# Progress report: searching crystals that contain manganese for a chosen maximum atomic spin moment

Using r2SCAN in the unnamed plane-wave code, we calculate the maximum atomic spin moment of 9 crystals that contain manganese one at a time until we find one at 7.1 μB, within 0.1 μB.

Below are the values of mean nearest-neighbour distance for all candidates, as obtained in earlier calculations.

| candidate | mean nearest-neighbour distance (Å) |
|---|---|
| MnCu3O4 (Fmmm) | 1.9288 |
| SrMnF6 (R-3m) | 1.9128 |
| Mn2CdHgS4 (P3m1) | 2.4705 |
| K4Na2MnCl8 (I4/mmm) | 2.8130 |
| MnSO4 (Cmcm) | 1.5802 |
| Li2MnN2 (P-3m1) | 1.9444 |
| Gd2MnCoPb2 (P-4m2) | 2.8937 |
| LiVMnO4 (Cmcm) | 1.8031 |
| LaMnBiO (P4/nmm) | 2.6125 |

A useful guide comes from earlier results for crystals that contain manganese: where the mean nearest-neighbour distance is larger, the maximum atomic spin moment is mostly larger as well. A first run for MnSO4 yields 4.2 μB. This falls short of the target. A candidate with a larger mean nearest-neighbour distance is needed, and LaMnBiO, with a mean nearest-neighbour distance of 2.6125 Å, gives 4.2 μB. That is too low, so the next candidate should have a larger mean nearest-neighbour distance. We chose Gd2MnCoPb2, whose mean nearest-neighbour distance is 2.8937 Å, and it gives 7.1 μB. The result lies close enough to 7.1 μB, which makes this crystal the one we wanted. The search ended after three runs.